Selecting one of the crystals of four elements by its band gap

The search looks among 10 crystals of four elements for one with a band gap of 4.44 eV, to within 0.10 eV. Candidates are calculated one after the other with HSE06@PBE in GPAW 26.7.0. Structural relaxation was done beforehand with PBE, a different method from that of the calculations themselves.

The mean atomic mass of each candidate is already known and is listed below:

| candidate | structure | mean atomic mass (u) |
|---|---|---|
| HfSiGeN4 | P2_1/m | 48 |
| TaNb3As4O20 | Pm | 39 |
| BaZn4Pb7S12 | Pm | 93 |
| Cd3HgSe2S2 | Cm | 95 |
| Hg4GeSnSe8 | C2 | 116 |
| AlIn2As2P | Cm | 73 |
| Zn3Cd3Se2S4 | P3m1 | 68 |
| InTl2SbS4 | I-42m | 97 |
| Li3AgBrCl3 | I4mm | 39 |
| Zn2Cd3HgTe6 | P3m1 | 120 |

Among crystals of four elements, a higher mean atomic mass has mostly gone with a smaller band gap in earlier results, and the search uses this as a guide.

First, Hg4GeSnSe8 is calculated. Its band gap is 0.98 eV. Since the value is too low, the search turns to a lower mean atomic mass, choosing TaNb3As4O20 (39 u). It gives 4.41 eV. That matches the target of 4.44 eV, and the search stops with this crystal.